Which of 11 crystals of space group C2/m has a transverse speed of sound of 2.793 km/s, within 0.100 km/s, is examined here with MACE-MPA-0 in MACE 0.3.16, the transverse speed of sound being calculated for one candidate at a time.

The following table lists the candidates together with their mean nearest-neighbour distance, taken from earlier calculations.

```json
[
  {"candidate": "CoTc", "mean nearest-neighbour distance (Å)": 2.540},
  {"candidate": "SrCaCd4Sb4", "mean nearest-neighbour distance (Å)": 2.988},
  {"candidate": "TaW6", "mean nearest-neighbour distance (Å)": 2.743},
  {"candidate": "Cs2NaCuO2", "mean nearest-neighbour distance (Å)": 2.226},
  {"candidate": "Zr4Cr3N7", "mean nearest-neighbour distance (Å)": 2.112},
  {"candidate": "NaLa3Au2O6", "mean nearest-neighbour distance (Å)": 2.153},
  {"candidate": "LaMg2TaO6", "mean nearest-neighbour distance (Å)": 2.025},
  {"candidate": "Zr3Hf2N5", "mean nearest-neighbour distance (Å)": 2.260},
  {"candidate": "ScZnAu6", "mean nearest-neighbour distance (Å)": 2.881},
  {"candidate": "ZrHf2VO8", "mean nearest-neighbour distance (Å)": 2.134},
  {"candidate": "In4TeSeO4", "mean nearest-neighbour distance (Å)": 2.318}
]
```

Among crystals of space group C2/m, a larger mean nearest-neighbour distance has been found in earlier results to go mostly with a lower transverse speed of sound, and the selection was guided accordingly. The first crystal examined is Cs2NaCuO2, and its transverse speed of sound is 1.269 km/s. To raise the result, a crystal with a smaller mean nearest-neighbour distance is selected: LaMg2TaO6 (2.025 Å). Its calculation yields 2.881 km/s. The target of 2.793 km/s is reached within the tolerance, and the search was completed after two runs with this crystal.